LiGaO2 (I4_1/amd): adjusting thickness of a film with (001) faces to obtain a required electron affinity

At which thickness of a film with (001) faces does the electron affinity of LiGaO2 (I4_1/amd) reach 4.104 eV, within 0.030 eV? This is determined here through PBEsol calculations in Quantum ESPRESSO 7.5. The admissible settings are limited to 4.3, 6.4, 8.5 and 10.7 Å.

At 10.7 Å, the initial calculation yields 4.044 eV. An extreme setting was used for the first run, and the resulting value fell short of the target. The remaining settings all lie on one side of it. Of these, 6.4 Å came next and gave 4.348 eV. The results at 6.4 Å and 10.7 Å enclose the target. The next run, at 8.5 Å, gives 4.124 eV. With this result inside the tolerance, the search stops.